The biaxial strain in the (001) plane at which Sr2NbRuO6 (P4/mmm) reaches a target mean nearest-neighbour distance

This section searches for the biaxial strain in the (001) plane that brings the mean nearest-neighbour distance of Sr2NbRuO6 (P4/mmm) to 2.1448 Å, within 0.0010 Å. All runs use PBE in VASP. Only the settings 0, +1, +2 and +3 % are open to us for calculations.

We begin with a run at 0 %, which gives 2.1371 Å. The current value is too low, and stretching a crystal usually moves its atoms apart. The next setting is therefore +1 %. It returns 2.1454 Å. This lies within the tolerance of the target, so the search ends after two runs. By interpolation between the runs, the value of exactly 2.1448 Å corresponds to about +0.93 %.